For HfMn6Sn6 (P6/mmm), the biaxial strain in the (0001) plane giving a mean nearest-neighbour distance of 2.716 Å within 0.002 Å is sought by calculation (PBE, VASP). The calculations can be done at -1.5, -0.75, 0, +0.75 and +1.5 % and at no other settings.

The first calculation, at 0 %, yields 2.739 Å.

So far the value is too high. The next run uses −1.5 %, chosen because stretching a crystal usually moves its atoms apart. It gives 2.716 Å. That meets the target 2.716 Å within tolerance. Search stopped after two runs.